Among 11 crystals that contain oxygen, the task is to find one with a mean nearest-neighbour distance of 1.790 Å, within 0.020 Å. The mean nearest-neighbour distance is calculated with HSE06 in VASP, one candidate at a time.

Each candidate's mean atomic mass is already available and is shown in the table below.

```
candidate  structure  mean atomic mass (u)
ZnGeO3          Amm2                  37.2
KNaTa2O6      P4/mmm                  52.0
ZrPb2O4       I4/mmm                  81.4
YO         rock salt                  52.5
ZnSnO3        I4/mcm                  46.4
ZrO2        fluorite                  41.1
LaY2Sc3O9         Cm                  39.7
LaYSi2O7        C2/c                  36.0
TiZnO3        I4/mcm                  32.2
KTaO3           Cmmm                  53.6
SnSiO4         F-43m                  35.1
```

In earlier results for crystals that contain oxygen, the mean atomic mass and the mean nearest-neighbour distance mostly rise together, so that a higher mean atomic mass tends to mean a larger mean nearest-neighbour distance. The candidates are picked with this in mind.

The first candidate is LaYSi2O7, and its mean nearest-neighbour distance comes out at 1.750 Å.

That is too low. A candidate with a higher mean atomic mass is needed, so LaY2Sc3O9 (39.7 u) comes next and gives 2.134 Å.

From the last two results, a straight line reaches the target at a mean atomic mass of roughly 36.4 u. The remaining candidate closest to this is ZnGeO3, at 37.2 u, and it gives 1.795 Å.

The result lies within the tolerance, which makes this the crystal the search set out to find.